The search covers 11 crystals that contain sulfur, looking for an elastic constant C13 of 17 GPa within 1 GPa. I calculated the elastic constant C13 for one candidate at a time, with rVV10 in VASP 6.6.1. Earlier calculations give the formation energy for every candidate, listed here:

```
candidate   structure  formation energy (eV/atom)
GeSnS2         P4/mmm                       -0.46
MoS2         P6_3/mmc                       -0.96
Ge4Se3S           R3m                       -0.31
Si2SeS3         P-3m1                       -0.49
WMo3S8          P-6m2                       -0.95
NbWS4           P-6m2                       -1.01
Ga4TeSeS2        P3m1                       -0.54
ZrWTe2S2        P-6m2                       -0.60
WMoS4           P-6m2                       -0.93
PbSb2Te2S2       R-3m                       -0.35
Ge4SeS3           R3m                       -0.37
```

A helpful pattern from earlier work on crystals that contain sulfur is that those with a higher formation energy mostly have a higher elastic constant C13. We can use that to decide which candidate to try.

Starting with Ge4SeS3, the calculated elastic constant C13 is 29 GPa. Too high, so the next choice is a crystal whose formation energy is lower. That is WMoS4, at -0.93 eV/atom, and it comes out at 13 GPa. That is too low, so the next candidate should have a higher formation energy: ZrWTe2S2, with a formation energy of -0.60 eV/atom. It gives 17 GPa. This crystal is the answer, since its result is within the tolerance of the target.